# Screening films that contain calcium for a desired ionisation energy

The question considered here is which of 13 films that contain calcium reaches an ionisation energy of 2.7 eV to within 0.1 eV. Calculations in Quantum ESPRESSO with PBEsol address it, candidate by candidate. The following table lists the band gap of the candidates, taken from earlier calculations.

\begin{tabular}{lrrr}
\hline
candidate & crystal structure & film & band gap (eV) \\
\hline
CaGaN(100) & P4/nmm & 3.5 Å & 0.707 \\
CaLiP(10-10) & P-62m & 12.0 Å & 0.983 \\
CaMgC2N4(010) & C2/m & 5.2 Å & 2.730 \\
Ca2BrCl3(11-20) & P-6m2 & 9.4 Å & 4.143 \\
Ca2AuN(110) & Cmcm & 3.4 Å & 0.580 \\
CaAlAs(11-20) & P3m1 & 5.9 Å & 0.287 \\
Ca3BN3(110) & P4/mmm & 12.5 Å & 0.691 \\
KCaCO3F(11-20) & P-6m2 & 5.1 Å & 4.068 \\
CaSe(110) & rock salt & 6.3 Å & 1.171 \\
Ca2ClF3(010) & – & 7 Å, Cl at the surface & 6.010 \\
CaO(001) & rock salt & 14.3 Å & 3.077 \\
CaMg2Bi2(11-20) & P-3m1 & 4.7 Å & 1.222 \\
CaZn2Sb2(11-20) & P-3m1 & 8.8 Å & 0.716 \\
\hline
\end{tabular}

The choice of candidates draws on earlier results for films that contain calcium, which indicate that a larger band gap mostly goes together with a higher ionisation energy. The search begins with CaGaN(100), for which the calculation gives 2.9 eV. This value is too high, so a crystal with a smaller band gap is considered next: Ca2AuN(110), whose band gap is 0.580 eV. It gives 2.6 eV. As this value is within the tolerance of the target, the search is concluded, and this crystal is the one sought.